### Which of the films that contain antimony has the desired ionisation energy?

Which of the 12 films that contain antimony has an ionisation energy within 0.040 eV of 5.484 eV? I calculated the candidates in turn with LAK, using VASP 6.6.1. These values refer to structures relaxed beforehand with PBEsol.

For each candidate, the band gap from earlier calculations is as follows.

| candidate | crystal structure | film | band gap (eV) |
|---|---|---|---|
| AlGaSbAs(11-20) | P3m1 | 4.2 Å | 1.90 |
| Ga3SbAs2(11-20) | P3m1 | 8.3 Å | 1.19 |
| Al2GaSbP2(010) | – | 12 Å, Sb at the surface | 0.52 |
| GaSb(110) | zinc blende | 10.8 Å | 0.77 |
| Al2Ga2SbP2Cl3(100) | – | 10 Å, Sb at the surface | 1.77 |
| In2SbAs(110) | – | 9 Å, Sb at the surface | 0.99 |
| Ge2Sb2Te5(010) | Cm | 6.0 Å | 0.40 |
| KSbO2(001) | C2/c | 9.2 Å | 2.40 |
| Ga5Sb2As2P(11-20) | R3m | 8.2 Å | 1.16 |
| AlGa2SbAs2(010) | Imm2 | 10.3 Å | 0.94 |
| In2SbP(110) | – | 8 Å, Sb at the surface | 0.79 |
| CsSbO2(001) | C2/c | 9.4 Å | 2.77 |

As a guide, earlier results for films that contain antimony suggest that a larger band gap usually goes with a higher ionisation energy, and candidates are chosen on that basis.

For the first candidate, Ga5Sb2As2P(11-20), the ionisation energy comes out as 5.021 eV.

Since the result is below the target, I chose a crystal with a larger band gap, namely AlGaSbAs(11-20) (1.90 eV), which gave 5.510 eV.

This is the crystal in question, and the search ends after two runs.